The question: at which biaxial strain in the (10-10) plane does the density of CoPtO2 (R-3m) reach 11.58 g/cm³, within 0.03 g/cm³? Calculations with PBEsol in the unnamed code answer it. Only the settings -1.5, 0, +1.5 and +3 % are open to us.

We begin at 0 %. The result is 11.77 g/cm³. At this point the value is too high. A known fact helps here: stretching a crystal usually lowers its density. It points the search toward +3 %. The value for +3 % is 11.38 g/cm³. Fitting a straight line to the last two runs gives about +1.5 %. So the next run is at +1.5 %. It gives 11.57 g/cm³. That result is close enough to the target of 11.58 g/cm³. The search stops here.